Which pressure gives CuAgCl2 (R-3m) a lattice parameter a of 3.30 Å within 0.01 Å? Runs with PBEsol in the unnamed plane-wave code answer this. Of all settings, only 0, 4, 8, 12 and 16 GPa can be used for runs.

The first run, at 4 GPa, gives 3.48 Å. 12 GPa comes next, because the value is too high and pressure usually shortens the lattice parameters. It yields 3.32 Å. Correct direction but too small a step. Run at 16 GPa gives 3.26 Å. Between 12 GPa and 16 GPa the result passes 3.30 Å, but neither setting is close enough. Best available: 12 GPa, 3.32 Å. Estimated crossing by linear interpolation: about 13.3 GPa.